Setting the mean nearest-neighbour distance of Ti2W5 (Fmmm) by varying the strain along [001] under uniaxial stress

At what strain along [001] under uniaxial stress does the mean nearest-neighbour distance of Ti2W5 (Fmmm) reach 2.7023 Å, to within 0.0010 Å? We answer this with PBEsol calculations in VASP. Since calculations could be done at -0.75, 0, +0.75 and +1.5 % only, the question must be answered among these values.

At 0 %, the starting point, the result is 2.7144 Å.

The value so far is too high. Since stretching a crystal usually moves its atoms apart, the next setting to try is -0.75 %, which gives 2.7027 Å. We have thus reached 2.7023 Å within the tolerance, and the search finishes here.